**Setting the in-plane stress of YAl3O6 (C2/m) through control of biaxial strain in the (001) plane**

For YAl3O6 (C2/m), the biaxial strain in the (001) plane is sought at which the in-plane stress comes to 4.580 GPa, with a tolerance of 0.500 GPa. Each run uses PBE as implemented in VASP. The available runs are restricted to the settings -1.5, -0.75, +0.75 and +1.5 %.

Starting at -1.5 %, the calculation returns -5.112 GPa. The last value was too low. Because more stretching needs more tensile stress, the search continued at +0.75 %, where the value is 2.383 GPa. The last two results, joined by a straight line, reach the target at roughly +1.41 %. At +1.5 %, the nearest available setting, the result is 4.684 GPa. The result agrees with the target of 4.580 GPa within the tolerance, so no further run is needed.